## How the mean nearest-neighbour distance of Cu3AuSn4 (C2/m) responds to biaxial strain in the (001) plane

The target is a mean nearest-neighbour distance of 2.6484 Å for Cu3AuSn4 (C2/m), with a tolerance of 0.0006 Å. The setting varied is the biaxial strain in the (001) plane. Each run uses CHGNet 0.3.0 in the chgnet package. The set of possible settings was limited to -0.8, 0, +0.8 and +1.6 %.

At 0 %, the calculation yields 2.6424 Å.

The value obtained so far is too low. Since stretching a crystal usually moves its atoms apart, the search moves to +0.8 %. This run gives 2.6482 Å.

The result is within the tolerance. No further runs are needed.